A crystal with a chosen density from among crystals that contain carbon

We search 14 crystals that contain carbon for one with a density of 12.92 g/cm³ (to within 0.30 g/cm³), calculating candidates one by one with PBEsol in the unnamed plane-wave code. The table below gives the known mean atomic mass of every candidate.

| candidate | mean atomic mass (u) |
|---|---|
| NbWCN (Pmm2) | 75.69 |
| FeNi2C (Cc) | 46.31 |
| K2PdC2 (P-3m1) | 41.73 |
| HfSi4Ge2C3 (P3m1) | 47.21 |
| NbWCN (P3m1) | 75.69 |
| Ta2Mo2CN (I-4m2) | 96.64 |
| Sc2GaC2 (I4/mmm) | 36.73 |
| NbWC (Pmn2_1) | 96.25 |
| Ti2MoCN2 (I4mm) | 38.62 |
| NbVBC (R3m) | 41.67 |
| ZrMoC (I4_1md) | 66.39 |
| Ta2V3CN4 (Amm2) | 58.28 |
| YNi2B2C (I4/mmm) | 39.99 |
| Zr3CN (R-3) | 59.94 |

Earlier results for crystals that contain carbon show that those with a higher mean atomic mass mostly have a higher density, which guides our choice among them. Our first calculation, for NbWCN (Pmm2), yields 11.95 g/cm³. Since the value falls short, we try NbWC, whose mean atomic mass is higher at 96.25 u. It gives 12.38 g/cm³. The value is too low, and Ta2Mo2CN, having a higher mean atomic mass of 96.64 u, is therefore examined. It gives 12.77 g/cm³. The search ends here, since this crystal is the one that matches 12.92 g/cm³.